To find the pressure that brings the volume per atom of HgS (P3_221) to 24.65 Å³, within a tolerance of 0.10 Å³, a sequence of HSE06+D3 calculations was run with VASP. Only the settings 0, 0.5, 1, 1.5 and 2 GPa are accessible to the calculations, which restricts the comparison to these points.

A calculation at 0 GPa provides the starting value of 25.43 Å³. The result so far was too high, and since pressure lowers the volume per atom, the next run used 1 GPa, which gave 23.97 Å³.

Drawing a straight line through the last two points suggests roughly 0.53 GPa, so the run is made at the nearest setting, 0.5 GPa, which yields 24.62 Å³. This value is within the tolerance of the target, so no further runs were needed, and the search was complete after three runs.